Here it is shown how one of 9 crystals of space group Pm-3m can be found with a Debye temperature within 30 K of 227 K. Each calculation is made with PBEsol in VASP and covers a single candidate. The mean atomic mass of each candidate is already known and is listed in the following table.

| candidate | mean atomic mass (u) |
|---|---|
| Sc3InB | 52.1 |
| Sr3SiO | 61.4 |
| Si | 28.1 |
| V4CN3 | 32.2 |
| Rb4I3Cl | 94.8 |
| Sc4BiSb3 | 94.3 |
| Y3MgN | 61.0 |
| Sc4CN3 | 29.2 |
| Cs3NaF4 | 62.2 |

For crystals of space group Pm-3m, the mean atomic mass and the Debye temperature have mostly moved in opposite directions in earlier results: a higher mean atomic mass went with a lower Debye temperature. The next candidate is chosen on this basis.

The search is started with Sc3InB. Its Debye temperature comes out as 441 K. The value is too high. The next candidate is therefore Cs3NaF4, whose mean atomic mass of 62.2 u is higher, and 194 K is found for it. By a linear estimate through the last two points, a mean atomic mass of about 60.9 u would be needed. Of the candidates not yet calculated, Y3MgN comes nearest, at 61.0 u, and its result is 393 K. This result is too high, so a crystal with a higher mean atomic mass is chosen next: Sr3SiO, whose mean atomic mass is 61.4 u. It gives 357 K. The search ends without a match. From the results obtained so far and the rule used to guide the search, the wanted crystal is expected to have a mean atomic mass between 61.4 u and 62.2 u, but none of the untried candidates falls in that range. The closest result, 194 K, was obtained for Cs3NaF4.